A density of states near the Fermi level target and a screen of crystals of space group P4mm that contain ruthenium

Here the task is to pick, out of 10 crystals of space group P4mm that contain ruthenium, one whose density of states near the Fermi level is 0.780 states/eV per atom, within 0.020 states/eV per atom. Each candidate is run separately with r2SCAN in the unnamed plane-wave code.

From earlier calculations, the volume per atom of each candidate is already known:

| candidate | volume per atom (Å³) |
|---|---|
| VPtRu3Si5 | 12.762 |
| HfTaNbRu3 | 16.130 |
| Al3NiPtRu | 13.130 |
| Al3CoNiRu | 12.161 |
| AlRhRuMo | 13.898 |
| TiTaRhRu | 15.116 |
| TaCuRhRu | 14.176 |
| TiTaNbRu3 | 15.353 |
| ZrTaNbRu3 | 16.321 |
| PtRhRu2 | 13.992 |

The choice is guided by a trend seen in earlier results for crystals of space group P4mm that contain ruthenium: a larger volume per atom mostly goes with a higher density of states near the Fermi level. I began with Al3CoNiRu and got a density of states near the Fermi level of 0.350 states/eV per atom. With the last result too low, TaCuRhRu follows (volume per atom 14.176 Å³, which is larger), and it gives 0.412 states/eV per atom. Too low. Moving to a larger volume per atom, the next candidate is HfTaNbRu3 at 16.130 Å³, giving 0.782 states/eV per atom. It falls within the tolerance, so the crystal has been found.